Films with (0001) faces: selection by work function

Calculations with PBE in VASP 6.6.1 are made for one candidate at a time to find which of 15 films with (0001) faces has a work function of 4.686 eV to within 0.060 eV. Table of mean nearest-neighbour distances for all candidates, taken from earlier calculations:

| candidate | crystal structure | film | mean nearest-neighbour distance (Å) |
|---|---|---|---|
| Co5Ir2(0001) | – | 14 Å, Ir at the surface | 2.48 |
| LiHg3(0001) | P6_3/mmc | 7.2 Å | 3.12 |
| Ni3Sn(0001) | P6_3/mmc | 10.6 Å | 2.55 |
| Ir2Ru(0001) | CdI2 type | 6.7 Å | 2.65 |
| LaY2(0001) | – | 9 Å, Y at the surface | 3.55 |
| Co3W(0001) | P6_3/mmc | 8.2 Å | 2.45 |
| Ag(0001) | hcp | 9.7 Å | 2.92 |
| Mg7In2Au3(0001) | – | 13 Å, In at the surface | 2.80 |
| AlAg(0001) | R-3m | 9.0 Å | 2.79 |
| Al3Ni2(0001) | P-3m1 | 9.8 Å | 2.43 |
| NiAg2(0001) | – | 14 Å, Ni at the surface | 2.76 |
| TiPd3(0001) | P6_3/mmc | 11.3 Å | 2.65 |
| AlCo2Si2(0001) | P-3m1 | 4.6 Å | 2.34 |
| Fe2Ni9Pt(0001) | P-3m1 | 6.2 Å | 2.52 |
| Ge4Br(0001) | – | 13 Å, H-capped, Br at the surface | 2.43 |

Earlier results for films with (0001) faces show that those with a larger mean nearest-neighbour distance mostly have a smaller work function. This guides the choice of candidates.

Run 1: Ag(0001), 4.449 eV. The result is too low. AlAg(0001), with a smaller mean nearest-neighbour distance (2.79 Å), follows and gives 4.601 eV. Fitting a straight line to the last two results gives a mean nearest-neighbour distance near 2.72 Å. NiAg2(0001), with 2.76 Å, is closest among those left and returns 4.723 eV. This is the crystal that was looked for, and the search ends.